## Dependence of the volume per atom of YbH2 (Pnma) on the strain along [100] under uniaxial stress

The question here is which strain along [100] under uniaxial stress gives YbH2 (Pnma) a volume per atom of 10.63 Å³, within 0.01 Å³. It is answered by a series of PBEsol calculations in VASP. Calculations are available only at the settings -2, -1, 0, +1 and +2 %.

A first calculation at 0 % gives a value of 10.70 Å³.

It is established that stretching a crystal usually gives it more volume. Since the value so far is too high, the search moved to −2 %, where the calculation gave 10.57 Å³.

The last two results, joined by a straight line, point to about −1.1 %. Since the nearest available setting is −1 %, the next run is made there. It gives 10.63 Å³.

Since this value is within the tolerance of the target value, no further runs are needed.